### Finding the biaxial strain in the (001) plane that gives Fe6Co (C2/m) a target volume per atom

We search for the biaxial strain in the (001) plane that brings the volume per atom of Fe6Co (C2/m) to 11.61 Å³ within 0.02 Å³, using PBE in VASP. Runs are available at -0.8, 0, +0.8 and +1.6 % and at no other setting.

A first calculation at +1.6 % gives 11.75 Å³. It is known that stretching a crystal usually gives it more volume. As the present result is too high, the search continues with +0.8 % and finds 11.62 Å³. The value is close enough to the target, so the search concludes after two runs.